Finding the share of Mo replaced by Mn that gives MoC (WC type) a chosen lattice parameter c

Using SevenNet with SevenNet-l3i5, we search for the share of Mo replaced by Mn giving MoC (WC type) a lattice parameter c of 2.833 Å, within 0.002 Å. Any run has to use one of 0, 5.56, 12.5 and 25 %.

At 12.5 %, the first result is 2.811 Å. Since the result falls short and a single run cannot show the direction, we probe 25 %. The result is 2.797 Å. Turning back to the other side, a run at 0 % returns 2.832 Å. This lies within the tolerance of the target, so the search ends after three runs.